The task is to find, among 8 crystals that contain tellurium, a crystal with a band gap of 0.532 eV, to within 0.060 eV. Each candidate is calculated separately with RPBE+D3 in GPAW 26.7.0. These results rest on structures relaxed with LDA, which is another method than the one used here.

The table below gives the mean atomic mass of each candidate, which is known in advance.

```
candidate	mean atomic mass (u)
BaAgTeF (P4/nmm)	98
BaAuTeF (P4/nmm)	120
Cd2TeSe (P3m1)	108
BaLiTeF (P4/nmm)	73
Cd2TeSe (P-4m2)	108
BaCuTeF (P4/nmm)	87
Cd2TeSe (R3m)	108
Cd6TeSe2S3 (Cm)	88
```

For crystals that contain tellurium, earlier results suggest a pattern. Where the mean atomic mass is higher, the band gap is mostly smaller. We let this guide the search.

Our first calculation is for BaAgTeF. The band gap is 1.911 eV. The value is above the target. We therefore choose Cd2TeSe (P3m1), which has a higher mean atomic mass of 108 u, and obtain 0.491 eV. The result lies within the tolerance, so we have found the crystal we wanted after two runs.